# Formation energy of crystals of space group P4_2/mnm: selection of a candidate

The question is which of 15 crystals of space group P4_2/mnm has a formation energy within 0.080 eV/atom of −1.759 eV/atom. PBE+U calculations in VASP 6.6.1 are done for one candidate at a time.

For each candidate, the volume per atom is already known from earlier calculations and is shown in the table.

```
candidate,volume per atom (Å³)
Fe2CuF6,12.39
EuLuInAu2,24.64
Eu2Ag2Pb,29.21
MnBi2O6,13.70
Li2MnAgO3,11.35
EuCd2Hg2,27.32
EuRu4P2,15.49
CoNi2F6,11.67
Mn2SeO6,10.69
LiMnAg2O3,13.81
K2NaVO3,17.50
LiCrCu2O3,11.33
GdCd4Pd2,21.78
Ni2SO6,9.43
Gd2WBC,17.79
```

For crystals of space group P4_2/mnm, earlier results indicate that the formation energy is mostly higher when the volume per atom is larger. This rule guided the next choice.

1. The search begins with CoNi2F6, which gives −2.358 eV/atom.
2. Too low a value calls for a larger volume per atom. The next candidate, K2NaVO3 with 17.50 Å³, gives −1.803 eV/atom.

This is the crystal being searched for, and the search ends after two runs.